Finding the share of Ti replaced by Zr that gives MgTi2O5 (Cmcm) a target volume per atom

We look for the share of Ti replaced by Zr at which MgTi2O5 (Cmcm) has a volume per atom of 13.225 Å³, within 0.100 Å³, and run rigid-ion Morse calculations in LAMMPS 22 Jul 2025 to find it. Runs exist only at the following settings: 0, 25, 50, 75 and 100 %.

Starting at 25 %, the calculation gives 12.209 Å³. The value lies below the target. A single run cannot tell the direction, so we try 0 % next and obtain 11.651 Å³. A straight line through the last two runs reaches the target at about 71 %. The nearest available setting is 75 %, which gives 13.292 Å³. This value falls within the tolerance of the target, so the search ends here after three runs.